### Thickness of a film with (11-20) faces as a control parameter for the ionisation energy of LiGaSe2 (R3m)

Calculations with PBE in VASP are used to locate the thickness of a film with (11-20) faces at which LiGaSe2 (R3m) has an ionisation energy of 5.736 eV, within 0.040 eV. Calculations are available only at 4.1, 8.1, 12.2 and 16.2 Å.

Beginning at 16.2 Å, the calculation returns 5.481 eV.

A value that is too low at the extreme setting of the range leaves only one direction open. The search continued with 12.2 Å and obtained 5.558 eV.

The last step went in the right direction but not far enough, so the next run is made further on, at 8.1 Å. It gives 5.751 eV.

This lies within the tolerance, and the search ends after three runs.